### Identification of a crystal with a given Debye temperature among crystals of space group Cm that contain oxygen

The target is a Debye temperature of 363.6 K, with a tolerance of 20.0 K, and the candidates are 14 crystals of space group Cm that contain oxygen. Their Debye temperature is calculated individually with SevenNet-l3i5 in SevenNet 0.13.0. For all candidates the mean atomic mass is available in advance. It is listed below.

| candidate | mean atomic mass (u) |
|---|---|
| La2SiGeO7 | 45 |
| LaScTa2O8 | 56 |
| MgCd2Hg3O6 | 79 |
| Sc2SiGeO7 | 28 |
| MgZn4HgO6 | 49 |
| Mg2Ti3SnO10 | 29 |
| In2SiGeO7 | 40 |
| Cd2HgO3 | 79 |
| Y2SiGeO7 | 36 |
| Ba3PbS2O10 | 53 |
| Al3BiO6 | 39 |
| ZrHfPb2O6 | 78 |
| MgCuO2 | 30 |
| YGa2InO6 | 44 |

In earlier results for crystals of space group Cm that contain oxygen, the mean atomic mass and the Debye temperature mostly move in opposite directions, a higher mean atomic mass corresponding to a lower Debye temperature. This trend directs the search. The first candidate is In2SiGeO7, whose Debye temperature comes out as 444.7 K. Being above the target, the result points to a crystal with a higher mean atomic mass. For Ba3PbS2O10, with 53 u, the calculation gives 169.4 K. Joining the two most recent results by a straight line indicates a mean atomic mass of about 44 u. Among those left, YGa2InO6 (44 u) lies nearest and gives 428.6 K. A straight line through the two latest results reaches the target at a mean atomic mass near 46 u. With 45 u, La2SiGeO7 is the nearest remaining candidate and gives 356.3 K. The crystal sought has thereby been found, after four runs in total.